## Selection of a crystal with a prescribed density of states near the Fermi level from crystals of space group P6_3/mmc

Calculations with vdW-DF-C09 in SIESTA are used to find, among 10 crystals of space group P6_3/mmc, one whose density of states near the Fermi level equals 1.052 states/eV per atom within 0.040 states/eV per atom. One candidate is calculated at a time.

Earlier calculations give the following values of volume per atom for the candidates.

```
candidate	volume per atom (Å³)
InAg2	18.691
TaSe2	21.835
LaGaAu	22.874
InCu2	14.873
Ti2Ga	15.754
InAu2	18.847
NbSe2	21.903
TaTe2	26.564
Y2In	27.247
NbTe2	26.605
```

The choice of candidate is guided by earlier results for crystals of space group P6_3/mmc: where the volume per atom is larger, the density of states near the Fermi level is mostly higher as well. The search starts with InAu2, which gives 0.255 states/eV per atom. This result is too low. A crystal with a larger volume per atom is therefore next. This is Y2In, with a volume per atom of 27.247 Å³. It gives 1.335 states/eV per atom. As the result exceeds the target, the next candidate should have a smaller volume per atom. LaGaAu, with 22.874 Å³, yields 0.726 states/eV per atom. A linear estimate from the last two results places the target near a volume per atom of 25.215 Å³. The closest remaining candidate is TaTe2, at 26.564 Å³, which yields 0.938 states/eV per atom. Too low, so the search moves to a larger volume per atom. NbTe2, with 26.605 Å³, gives 1.045 states/eV per atom. The result is close enough to 1.052 states/eV per atom, so this is the crystal that was looked for. The search took five runs.